Our question is at what strain along [0001] under uniaxial stress the density of NbC (WC type) reaches 7.44 g/cm³, allowing a tolerance of 0.01 g/cm³. To answer it, we run calculations with r2SCAN in VASP. Only -1.6, -0.8, 0, +0.8 and +1.6 % are available as settings for the runs, and any answer must be chosen from among them.

We begin with a first run at 0 %, which gives 7.51 g/cm³. Since the result so far is too high and since stretching a crystal usually lowers its density, the sensible next step is +0.8 %. Running it gives 7.48 g/cm³.

The last two runs define a straight line that crosses the target at around +1.87 %. At +1.6 %, the closest setting to that, the result is 7.44 g/cm³. That result is close enough to the target, 7.44 g/cm³, and the search ends after three runs.